The search covers 11 crystals that contain barium and stops at one whose formation energy is -0.88 eV/atom, within 0.10 eV/atom. Calculations use LDA in GPAW, one candidate per run.

Earlier calculations give the volume per atom of each candidate, listed below.

```
candidate,structure,volume per atom (Å³)
Ba2CaPbO,P4/mmm,28.00
BaMg2BiAs,C2/m,28.87
BaCu2Se2,I4/mmm,20.08
Ba3Sn2,P4_32_12,36.76
Ba3Pb2,P4_32_12,37.96
Ba2AgAuBi2,P-6m2,30.81
BaLiF3,cubic perovskite,11.96
BaNbSO2,P4/mmm,16.14
BaSrTiSnO6,Pmmm,12.56
BaSrTiSnO6,F-43m,12.57
Ba2TaAlO6,P4/mmm,12.43
```

Earlier results for crystals that contain barium show that those with a larger volume per atom mostly have a higher formation energy. The search uses this to choose the next candidate.

The search starts with BaSrTiSnO6 (Pmmm), which gives -3.04 eV/atom. With the value too low, BaMg2BiAs follows, with a larger volume per atom of 28.87 Å³. It yields -0.80 eV/atom. With this value inside the tolerance, the crystal is the one sought, and the workflow finishes after two runs.